# Locating the pressure at which Ca2GeO4 (I4/mmm) attains a required lattice parameter c

At which pressure does the lattice parameter c of Ca2GeO4 (I4/mmm) come to 11.926 Å within 0.010 Å? This was determined from a series of rigid-ion Morse calculations performed with LAMMPS. Runs are available at 0, 5, 10 and 15 GPa and at no other settings.

At 5 GPa, the calculated value is 12.008 Å. Because pressure usually shortens the lattice parameters, a result that is too high points towards 10 GPa. The calculation at that setting gives 11.919 Å. With the target of 11.926 Å now matched within the tolerance, the search ends after two runs. Interpolated between the calculated settings, the exact value 11.926 Å lies at approximately 9.61 GPa.